# Setting the strain normal to the plane of RbCl (CsCl type) by variation of biaxial strain in the (110) plane

Target: strain normal to the plane of RbCl (CsCl type) equal to −0.540 %, within 0.070 %. The biaxial strain in the (110) plane needed is found from PBEsol calculations in Quantum ESPRESSO 7.5. Only the settings -1, -0.5, +0.5 and +1 % are available for calculation.

At −0.5 %, 0.370 % is obtained. Result so far: too high. It is known that a crystal that is stretched in a plane usually gets thinner across it. Accordingly, +0.5 % was run next and gave −0.370 %. Since the last step fell short, the setting is moved on to +1 %, which gives −0.739 %. No available setting reaches −0.540 % within the tolerance. The target falls between the results at +0.5 % and +1 %, two neighbouring settings. Of these, +0.5 % is closer, with −0.370 %. A linear estimate between the two results places the target at about +0.73 %.